Finding the biaxial strain in the (11-20) plane at which MgCO3 (R-3c) reaches a target density

To locate the biaxial strain in the (11-20) plane at which MgCO3 (R-3c) attains a density of 2.831 g/cm³ within 0.009 g/cm³, we performed MACE-MPA-0 calculations in MACE at several settings. Runs are available at -1.5, 0, +1.5 and +3 % and at no other setting.

At 0 %, the starting point of the search, the result is 2.898 g/cm³. As the current result is too high and stretching a crystal usually lowers its density, the search continues on the side this indicates, with +3 %. That run gives 2.773 g/cm³. From a straight line through the last two points, the target should lie at about +1.6 %. The closest setting that can be used is +1.5 %, which yields 2.835 g/cm³. Since this falls inside the tolerance, the search ends, after three runs in total.

The complete sequence of runs, from the first to the last, is given in the following table.

```
strain (%)  density (g/cm³)
0                     2.898
3                     2.773
1.5                   2.835
```